## Selecting among crystals that contain niobium by shear modulus

A shear modulus of 216.6 GPa, to within 5.0 GPa, is sought among 13 crystals that contain niobium. Each candidate in turn is calculated with PET-OMat-S in UPET 0.3.1. Previous calculations give the formation energy for each of the candidates. These values are set out in the table that follows.

| candidate | formation energy (eV/atom) |
|---|---|
| TaNb4W2Mo3 (Amm2) | -0.05 |
| TaNbAsP (Pmn2_1) | -0.77 |
| Ta3NbSi4C8 (I-4m2) | 0.17 |
| HfNbGe2 (R-3m) | -0.36 |
| TaNbW2 (P4/mmm) | -0.05 |
| NbCoNiRu (Pmmm) | -0.19 |
| NbVW2Si4Ge4 (Pmmm) | -0.20 |
| ScNbC2 (R-3m) | -0.62 |
| Nb3Co (Pm-3n) | -0.03 |
| Ti4NbN5 (I4/m) | -1.61 |
| Nb3V2N5 (Amm2) | -1.12 |
| NbMoCN (P3m1) | -0.40 |
| Ti4NbCrN6 (P-3m1) | -1.42 |

In earlier results for crystals that contain niobium, a lower shear modulus was mostly found where the formation energy was higher. This relation, limited to crystals that contain niobium, is used to select candidates. The search starts with ScNbC2, which gives 161.0 GPa. The value is too low. A crystal with a lower formation energy is taken next, Nb3V2N5 (-1.12 eV/atom), and gives 219.5 GPa. Being within the tolerance, this crystal satisfies the search, and no further candidates are examined.